This search covers 12 crystals that contain lead. The goal is a longitudinal speed of sound of 9.07 km/s, within 0.08 km/s. Candidates are calculated one at a time with PET-OMAD-S in UPET.

The table below lists the candidates with their known mean atomic mass.

```
candidate	structure	mean atomic mass (u)
Si7PbC8	R3m	31.24
CdPb3Te4	R-3m	155.55
Cs4SnPbCl12	P4/mmm	71.28
Ge4SnPb	P3m1	102.74
Si4GePb2C5	Cm	54.95
ZnPb4TeSe4	P3m1	133.77
SnPb4TeSe4	R3m	139.10
SiGe2Pb	P-4m2	95.14
SnPbTe2	P4/mmm	145.28
SnPb3Te3Se	P4/mmm	150.26
SnPbTeS	R3m	121.39
Ba3Ge2Pb7	C2/m	167.30
```

Earlier results for crystals that contain lead show a trend. Those with a higher mean atomic mass mostly have a lower longitudinal speed of sound. We use this to choose the next candidate.

SiGe2Pb is calculated first. Its longitudinal speed of sound is 3.78 km/s. We are below the target. Next is Si7PbC8, with a lower mean atomic mass of 31.24 u. Its result is 9.09 km/s. The tolerance is met. We have found the crystal we were looking for.